## Screening crystals of space group R3m by band gap

Target: a band gap of 1.87 eV, within 0.08 eV, among 9 crystals of space group R3m. Candidates were calculated one by one with DD-RSH-CAM in the unnamed code. The crystal structures had been relaxed beforehand with r2SCAN. For all candidates the mean atomic mass is already available:

```
candidate	mean atomic mass (u)
Zn3CdSeS3	60
ZnBeSe2	58
CdSe	96
Zn3BeSeS3	48
ZnBeTe2	82
MgZn3SeS3	49
CdS	72
Zn3HgSeS3	71
CdTe	120
```

For crystals of space group R3m, earlier results show that a higher mean atomic mass mostly goes with a smaller band gap. The choice of candidate follows this.

The search starts with MgZn3SeS3, giving 3.87 eV. That is too high, so next is a crystal with a higher mean atomic mass: CdTe, at 120 u. It gives 1.82 eV. So this is the one, and the search is complete after two runs.